The question is at which biaxial strain in the (0001) plane the volume per atom of Hf3CN2 (P-3m1) reaches 12.227 Å³, within 0.030 Å³. We answer it with PBE calculations in VASP. The settings we can actually compute are -1.6, -0.8, 0, +0.8 and +1.6 %, and no others.

Run one, at 0 %: 11.978 Å³.

So far the result is too low. The physics helps here: stretching a crystal usually gives it more volume. Following that, we run +0.8 % and obtain 12.111 Å³.

Fit a straight line to the last two results and the target lands at roughly +1.50 %. At +1.6 %, the nearest setting, we get 12.243 Å³.

The result matches 12.227 Å³ within the tolerance, which ends the search after three runs.